### Searching crystals of space group Cmc2_1 for a given maximum zone-centre phonon frequency without LO shift

Problem: which of the 9 crystals of space group Cmc2_1 has a maximum zone-centre phonon frequency without LO shift of 357.8 cm⁻¹, to within 10.0 cm⁻¹? The maximum zone-centre phonon frequency without LO shift is calculated with rVV10 in the unnamed code, one candidate at a time. From earlier calculations, the mean nearest-neighbour distances of the candidates are as follows.

```
candidate,mean nearest-neighbour distance (Å)
GaInS3,2.370
SrSnO2,2.241
ScInTe3,2.860
In2Te3,2.876
BaSnO2,2.256
GaInO3,1.947
In2Se3,2.662
In2S3,2.525
GaInTe3,2.735
```

Among crystals of space group Cmc2_1, a larger mean nearest-neighbour distance has mostly gone with a lower maximum zone-centre phonon frequency without LO shift in earlier results, and we use this to choose. Candidate 1 is GaInO3, with a maximum zone-centre phonon frequency without LO shift of 667.8 cm⁻¹. Too high, so In2S3 is tried next, with its larger mean nearest-neighbour distance of 2.525 Å. Result: 330.5 cm⁻¹. From the last two results, a straight line places the target at about 2.478 Å in mean nearest-neighbour distance. We take GaInS3 (2.370 Å) and obtain 360.3 cm⁻¹. That matches the target within the tolerance, and the search is complete after three runs.